## Identifying a crystal of specified minimum direct gap among films that contain phosphorus

Among 11 films that contain phosphorus, one with a minimum direct gap within 0.040 eV of 0.714 eV is sought. Calculations are performed with PBE+D3(BJ) in CP2K for a single candidate at a time.

The candidates and their mean nearest-neighbour distance, as known from earlier calculations, are given in the table below.

```
candidate,crystal structure,film,mean nearest-neighbour distance (Å)
CaCd2P2(11-20),P-3m1,8.6 Å,2.67
GaP(110),–,"10 Å, P at the surface",2.34
Al4As3P(10-10),–,"14 Å, P at the surface",2.40
Al2AsP(11-20),R3m,3.9 Å,2.33
Al2GaAs2P(010),Imm2,18.0 Å,2.39
AlGa2In3As3P3(10-10),P31m,6.2 Å,2.45
InP(110),zinc blende,6.3 Å,2.55
Ga5As2P3(110),–,"10 Å, As at the surface",2.36
SrCd2SbP(11-20),–,"9 Å, P at the surface",2.79
Al2GaB3P3N3(10-10),P31m,9.6 Å,1.72
In5SbAs2P2(100),Imm2,4.4 Å,2.59
```

Since earlier results for films that contain phosphorus show a smaller minimum direct gap mostly where the mean nearest-neighbour distance is larger, the candidates are chosen with this in view.

For Al2AsP(11-20), the first candidate, the minimum direct gap comes out as 2.227 eV.

The value is above the target. A larger mean nearest-neighbour distance is therefore sought, and SrCd2SbP(11-20) (2.79 Å) is calculated next, giving 0.455 eV.

Drawing a straight line through the two most recent results, one expects the target at a mean nearest-neighbour distance of roughly 2.72 Å. Among those left, CaCd2P2(11-20) (2.67 Å) is nearest, and its result is 0.694 eV.

It is thus the crystal that was sought, and the search ends here.